I looked for a crystal among 10 crystals of four elements whose volume per atom is 14.5 Å³, allowing 0.5 Å³ either way, using r2SCAN in VASP on one candidate at a time.

Each candidate is listed with its mean atomic mass, known beforehand.

```
candidate	mean atomic mass (u)
Al4SeCN2 (I-42m)	28.4
SrCaCd4Sb4 (C2/m)	106.4
In2CuPSe2 (I-4m2)	80.4
SiGe2Sn3O12 (P2)	40.1
Ba2LuCu3O6 (P4/mmm)	61.4
TiNb2CN2 (P3m1)	45.6
MnNiRhPb (F-43m)	105.9
LaTa2AlSe8 (C2)	96.6
Y2Sc2InN5 (R3m)	45.3
CuAgP2Se2 (Pmc2_1)	65.2
```

I rely on a trend seen in earlier results for crystals of four elements: those with a higher mean atomic mass mostly have a larger volume per atom.

The first candidate is MnNiRhPb, and its volume per atom comes out as 15.5 Å³.

The result is too high. Next is LaTa2AlSe8, whose mean atomic mass is lower at 96.6 u, and it gives 26.4 Å³.

The result for LaTa2AlSe8 moved away from the target, against the rule of thumb, so the mean atomic mass is not all that counts. I continue the search. To bring the value down I go to a lower mean atomic mass: TiNb2CN2 at 45.6 u gives 10.5 Å³.

The last two results define a straight line that reaches the target at a mean atomic mass of about 58.4 u. Of the candidates not yet calculated, Ba2LuCu3O6 (61.4 u) is closest, and its result is 14.6 Å³.

That matches the target of 14.5 Å³, so the search ends here after four runs.